Sc3AlInN5 (R3m) and biaxial strain in the (0001) plane: a step-by-step search for a wanted minimum direct gap

Here we search for the biaxial strain in the (0001) plane that brings the minimum direct gap of Sc3AlInN5 (R3m) to 1.82 eV, to within 0.01 eV. Each trial is a calculation with r2SCAN in VASP. Only 0, +1, +2 and +3 % are available as settings for the runs, and any answer must be chosen from among them.

To get started, we calculate at 0 % and obtain 1.74 eV. Since the first run sat at the edge of the available settings and its value was too low, all remaining candidates lie on one side. Of these, +2 % comes next, and it gives 1.88 eV.

If we draw a straight line through the two most recent results, it meets the target near +1.1 %. We therefore run at +1 %, the closest available setting, and get 1.81 eV. That result is close enough to the target, 1.82 eV, and the search ends after three runs.